Using MS2 in VASP 6.6.1, we calculated the density for one candidate at a time in order to find which of 15 crystals of space group P6_3/mmc reaches 2.32 g/cm³ within 0.30 g/cm³.

The following table gives the known mean atomic mass of each candidate.

```
candidate  mean atomic mass (u)
LaInPd2                     117
SnO2                         50
Na3Sb                        48
BaO                          77
Ge                           73
BaLiBi                      118
PbS                         120
K3Sb                         60
ScN                          29
Li3As                        24
AlW2C                       102
Li3N                          9
BaLiSb                       89
MgMoN2                       37
BaLiAs                       73
```

The selection relied on a trend seen in earlier results for crystals of space group P6_3/mmc, in which a higher mean atomic mass usually accompanies a higher density. The initial candidate was Ge, whose density came out at 5.25 g/cm³. Since the value was too high, MgMoN2 was calculated next, its mean atomic mass of 37 u being lower. The result was 6.41 g/cm³. The calculation for MgMoN2 moved the result in the wrong direction, showing that other factors besides the mean atomic mass play a part. The search went on. To lower the value, a candidate with a lower mean atomic mass was selected. Li3N, with 9 u, gave 1.77 g/cm³. Joining the last two results by a straight line gives a mean atomic mass of approximately 12 u for the target. The candidate nearest to this, Li3As (24 u), returned 2.54 g/cm³. This crystal thus satisfies the target of 2.32 g/cm³ and concludes the search.